Our task is to find, among 12 crystals of space group R3m, a crystal with a maximum zone-centre phonon frequency without LO shift of 472 cm⁻¹, within 20 cm⁻¹. Each candidate gets its own r2SCAN calculation in the unnamed plane-wave code.

We know the volume per atom of every candidate from earlier calculations. The table shows them.

```
candidate,volume per atom (Å³)
Al2Ga2Sb3As,27.5
AlInAs2,25.6
AlGa3InSb5,30.2
Ga3In2As2P3,23.4
GaIn3Sb4,33.6
Al3Ga2AsP4,20.9
HfTaVC2,12.5
In2O3,13.4
Al5Sb4As,28.1
Hg5Te4Se,34.3
Al5SbAsP3,22.6
GeTe,28.0
```

We lean on a trend from earlier results. In crystals of space group R3m, the ones with a larger volume per atom mostly show a lower maximum zone-centre phonon frequency without LO shift, and that tells us where to look. We begin with In2O3 and get 612 cm⁻¹. Since we're above the target, we try Al3Ga2AsP4, with its larger volume per atom of 20.9 Å³. It gives 473 cm⁻¹. So this is the crystal we are looking for, and we stop after two runs.